Screening crystals that contain potassium by band gap

We now seek, among 11 crystals that contain potassium, a crystal with a band gap of 3.70 eV, allowing 0.20 eV. The band gap is obtained with r2SCAN in VASP for one candidate after another.

The table below gives the mean atomic mass of each candidate, which is known beforehand.

<table>
<tr><th>candidate</th><th>structure</th><th>mean atomic mass (u)</th></tr>
<tr><td>Rb2KAsCl5F</td><td>I4mm</td><td>48</td></tr>
<tr><td>Rb2KAsF6</td><td>Fm-3m</td><td>40</td></tr>
<tr><td>Cs2KScI6</td><td>Fm-3m</td><td>111</td></tr>
<tr><td>KAsCO</td><td>R3m</td><td>36</td></tr>
<tr><td>KTlAg6Se4</td><td>Cm</td><td>101</td></tr>
<tr><td>Rb2KAsCl6</td><td>Fm-3m</td><td>50</td></tr>
<tr><td>K6Si2O7</td><td>P2_1/c</td><td>27</td></tr>
<tr><td>KGaSeO</td><td>Pmm2</td><td>51</td></tr>
<tr><td>KNaTe</td><td>Pnma</td><td>63</td></tr>
<tr><td>K2InAuCl6</td><td>Fm-3m</td><td>60</td></tr>
<tr><td>K2ReBr6</td><td>Fm-3m</td><td>83</td></tr>
</table>

The choice is guided by what earlier results show for crystals that contain potassium: a higher mean atomic mass usually comes with a smaller band gap.

We begin with KTlAg6Se4 and obtain 0.67 eV. This is too low, so the next candidate should have a lower mean atomic mass: Rb2KAsCl6, with a mean atomic mass of 50 u. It gives 3.73 eV. With this, the crystal that matches the target of 3.70 eV has been found.